**Selecting from crystals of two elements by band gap**

We searched 9 crystals of two elements for a band gap of 3.9 eV within 0.1 eV, calculating one candidate at a time with HSE06+D3 in VASP 6.6.1. Candidates and their mean atomic mass, known beforehand:

```
candidate	structure	mean atomic mass (u)
GeSe2	P2_1/c	76.86
InTe	R3m	121.21
HfS2	R-3m	80.87
HgI	I4/mmm	163.75
N2O	Pnma	14.67
SnO	Cmce	67.35
SiTe2	Ibam	94.43
MoSe2	P6_3/mmc	84.63
WS2	P6_3/mmc	82.65
```

The choice is guided by earlier results for crystals of two elements: where the mean atomic mass is higher, the band gap is mostly smaller. The search begins with SiTe2, at 1.1 eV. Since the value is too low, we pick N2O with its lower mean atomic mass (14.67 u) and obtain 7.6 eV. From a straight line through the last two points, the mean atomic mass should be near 60.07 u. We choose SnO, with 67.35 u, and obtain 2.1 eV. The search ends without a match. The results so far and the search rule put the wanted mean atomic mass between 14.67 u and 67.35 u, and no untried candidate falls in that range. The closest result was that of SnO, at 2.1 eV.